Which of these 12 films that contain oxygen has an electron affinity of 6.176 eV, within 0.200 eV? We calculate the electron affinity for one candidate at a time, using LDA in SIESTA 5.4.2. A different method, PBEsol, was used earlier to relax the crystal structures.

The table below lists the band gap for each candidate, taken from earlier calculations.

```
candidate        crystal structure    film  band gap (eV)
Al4SiO8(001)                  C2/m  14.8 Å            2.5
SiO2(0001)                  P3_221   7.3 Å            3.7
AlGaO3(11-20)                  R3c   9.8 Å            2.2
LiNbO3(11-20)                  R3c   5.1 Å            3.5
Y2Si2O7(110)                  C2/m  16.1 Å            4.3
TiGeO4(001)                 I4_1/a   5.1 Å            2.8
HfGeO4(001)                 I4_1/a  10.4 Å            3.7
SnO2(001)                 P4_2/mnm   8.0 Å            0.4
Na2SO4(010)                   Fddd  12.2 Å            4.3
GeO2(101)                   rutile   9.7 Å            1.3
ZrHfO4(010)                 P2_1/m   7.1 Å            3.4
MgAlGaO4(11-20)                R3m   6.3 Å            2.5
```

To choose well, we use what earlier results show for films that contain oxygen, namely that a larger band gap mostly comes with a smaller electron affinity.

1. For AlGaO3(11-20), the first one we try, the electron affinity is 5.153 eV.
2. To bring the value up, we go to a crystal with a smaller band gap: GeO2(101), at 1.3 eV. This gives 6.207 eV.

This is the one we were after, with the target of 6.176 eV met, and the search ends after two runs.